This section determines, by PBE calculations in VASP, the biaxial strain in the (001) plane that brings the band gap of WO3 (P-42_1m) to 1.61 eV with a tolerance of 0.03 eV. Only the settings -1.2, 0, +1.2 and +2.4 % are available for these runs.

At 0 %, the starting point, the result is 1.20 eV.

This is below the target, and a single run does not show which way to move, so a second run is made at +1.2 %. It gives 1.53 eV.

Still short of the target, though heading the right way, so the next run goes on to +2.4 %. The result is 1.61 eV.

This is within tolerance of the target, so the search ends here.